Finding a specified minimum optical phonon frequency among crystals of space group P3m1

The question is which of 10 crystals of space group P3m1 has a minimum optical phonon frequency of 22 cm⁻¹, within 1 cm⁻¹. We calculate the minimum optical phonon frequency for one candidate at a time, with PBE+D3(BJ) in GPAW 26.7.0. The following table gives the known mean atomic mass of the candidates.

```
candidate  mean atomic mass (u)
ZnHgAsI                  116.95
Ti2SeS3                   45.15
ZnHgSbI                  128.66
ZnHgPI                   105.96
In2SbP                    95.59
Ga3InSeS3                 62.39
GaIn3Te4                 115.57
MgCdPI                    73.65
ZrPI                      83.03
Ga4Te3Se                  92.58
```

For crystals of space group P3m1, earlier results indicate that the minimum optical phonon frequency is mostly lower when the mean atomic mass is higher. The next candidate is chosen with this in mind. The first calculation, for ZnHgAsI, gives 17 cm⁻¹. Too low. The next candidate should have a lower mean atomic mass, so we take GaIn3Te4, whose mean atomic mass is 115.57 u. Result: 20 cm⁻¹. The value falls short of the target. A candidate with a lower mean atomic mass is ZnHgPI (105.96 u), and its result is 22 cm⁻¹. That meets the target of 22 cm⁻¹, so the search stops with this crystal.